We look for a crystal with a minimum direct gap of 5.852 eV, allowing 0.200 eV. There are 11 candidates, all crystals of three elements. The calculations use r2SCAN in VASP, one candidate at a time. Relaxation of the structures was done earlier, with PBEsol. Each candidate's mean atomic mass is known in advance. It is given below.

```
candidate  structure  mean atomic mass (u)
Na2SO4          Fddd                 20.29
MgSnO3           R32                 38.20
Zr3HfSe8          Pm                 90.33
Na2PtH4       I4/mmm                 35.01
CrIn2O6        P-31m                 41.96
Si3GeO8         Cmmm                 23.74
ZrHf4O10        C2/m                 64.34
NaLiS2          C2/m                 23.51
K2ZnO2          Immm                 35.11
Al2CS            R3m                 24.51
Al2GaSb3       I-4m2                 81.49
```

Among crystals of three elements, earlier results link mean atomic mass and minimum direct gap. A higher mean atomic mass mostly means a smaller minimum direct gap. We pick candidates on that basis.

The calculation for Na2PtH4 comes first. It gives a minimum direct gap of 2.551 eV.

The result is below the target. We pick a crystal with a lower mean atomic mass. This is Na2SO4, at 20.29 u. It gives 5.859 eV.

This is the crystal we were looking for.